We're looking through 12 crystals that contain hafnium for a maximum zone-centre phonon frequency without LO shift of 879 cm⁻¹, with a tolerance of 20 cm⁻¹. The maximum zone-centre phonon frequency without LO shift of each candidate is calculated with PET-OMat-S in UPET 0.3.1 as we go.

Earlier calculations have the mean nearest-neighbour distance for all the candidates, listed below.

| candidate | structure | mean nearest-neighbour distance (Å) |
|---|---|---|
| Zr3HfN4 | R-3m | 2.28 |
| ZrHfTi2Re8 | P3m1 | 2.72 |
| HfCu3 | P6_3/mmc | 2.64 |
| Hf3PbSe8 | Cmmm | 2.66 |
| HfTi3Si4Ge4 | C2 | 2.59 |
| HfTiAl3C4 | P-6m2 | 2.08 |
| Hf4CN3 | I4/mmm | 2.27 |
| Hf2SiN4 | Cc | 1.88 |
| Hf2Ti2N3 | R3m | 2.17 |
| Hf2TiVO8 | P-4m2 | 1.99 |
| ZrHfSi2 | Pmm2 | 2.62 |
| HfTiVN3 | I4mm | 2.07 |

Earlier results for crystals that contain hafnium show that those with a larger mean nearest-neighbour distance mostly have a lower maximum zone-centre phonon frequency without LO shift, so we use that to choose.

Our first calculation is for HfCu3, which comes to 207 cm⁻¹. Below the target. Next is Hf2SiN4, whose mean nearest-neighbour distance is smaller at 1.88 Å, giving 868 cm⁻¹. Here we have it: this crystal is the one we wanted.